For SiGe8SnC2 (Cm), the task is to locate the biaxial strain in the (010) plane that gives a mean nearest-neighbour distance of 2.1959 Å, with a tolerance of 0.0020 Å. The runs are done with PET-MAD-S 1.6 in UPET 0.3.1. The calculations can only be run at the following settings: -1.6, -0.8, 0, +0.8 and +1.6 %.

A first calculation at 0 % yields 2.2005 Å. As stretching a crystal usually moves its atoms apart, and the present value is too high, the search moves towards -0.8 %. With this setting we obtain 2.1920 Å. No setting meets the tolerance. The target of 2.1959 Å falls between the results for the neighbouring settings -0.8 % and 0 %, and there is no setting between these two to try. Of the two, -0.8 % comes closer, giving 2.1920 Å. Interpolating linearly, we would expect the target near -0.43 %.